It is to be determined at which biaxial strain in the (100) plane the volume per atom of BaSrTi2O6 (P4/mmm) is 12.68 Å³, with a tolerance of 0.04 Å³. PBE calculations in VASP are used for this. The runs are limited to -2.4, -1.2, 0, +1.2 and +2.4 %, and no other settings can be calculated.

A first run was made at +1.2 %, giving 12.88 Å³.

The value obtained so far is too high. Since stretching a crystal usually gives it more volume, the next run is made with 0 %, which gives 12.68 Å³. The tolerance is met, so the search is ended here.